This section determines the pressure at which the minimum direct gap of ZnSe (zinc blende) reaches 2.692 eV, within 0.007 eV, using HLE16 calculations in VASP 6.6.1. The crystal structures were relaxed beforehand with r2SCAN. Calculations are available only at the settings 0, 0.5, 1 and 2 GPa.

The opening run is made at 0 GPa and gives 2.620 eV.

The value from the first run, made at the end of the available range, is too low. The search accordingly moves to the settings that remain on one side, beginning with 0.5 GPa, which gives 2.655 eV.

A straight line through the last two runs reaches the target at about 1.03 GPa. The nearest available setting is 1 GPa, which gives 2.689 eV.

This satisfies the tolerance, which concludes the search.

All runs described above appear in the table below, in the order of their execution.

\begin{tabular}{lr}
\hline
pressure (GPa) & minimum direct gap (eV) \\
\hline
0 & 2.620 \\
0.5 & 2.655 \\
1 & 2.689 \\
\hline
\end{tabular}